We want the biaxial strain in the (0001) plane that brings the volume per atom of Ga2SeS (P6_3mc) to 21.44 Å³. A deviation of up to 0.02 Å³ is accepted. The runs use PBEsol+D3(BJ), in GPAW. Bear in mind that the runs are limited to -1.5, -1, -0.5 and 0 %.

Run one, at 0 %, returns 21.91 Å³. The result so far is too high. Physics gives a guide here: stretching a crystal usually gives it more volume. Following it, we choose -1 % and obtain 21.59 Å³.

Fit a straight line to the last two points. It meets the target at about -1.47 %. So the next run is at -1.5 %, the nearest setting, and gives 21.43 Å³. At -1.5 % the result, 21.43 Å³, is on target. We stop here, after three runs.